Effect of pressure on the density of Al4As2PN (R3m)

Goal: find the pressure at which Al4As2PN (R3m) has a density of 3.521 g/cm³, within 0.020 g/cm³. We use PBEsol calculations in VASP. The data set covers 0, 3, 6 and 9 GPa and no other settings.

We start at 0 GPa. This gives 3.321 g/cm³. So far the result is too low. We know that pressure raises the density. This points to 6 GPa, which gives 3.530 g/cm³. This is close enough to 3.521 g/cm³. The search is complete.